The question here is at which share of Hf replaced by Zr the volume per atom of Hf3AlN (Cmcm) reaches 16.954 Å³, within 0.040 Å³. We answer it with calculations using PBEsol in the unnamed code. Calculations are available only at the following settings: 0, 33.3, 66.7, 83.3 and 100 %.

A first calculation at 33.3 % yields 16.608 Å³.

That is too low, and one run alone does not show which way to go, so a second run is made at 66.7 %. It gives 16.861 Å³.

The last two runs, joined by a straight line, point to about 79 %. The nearest available setting is 83.3 %. It gives 16.968 Å³.

Since this is within the tolerance, the search is complete.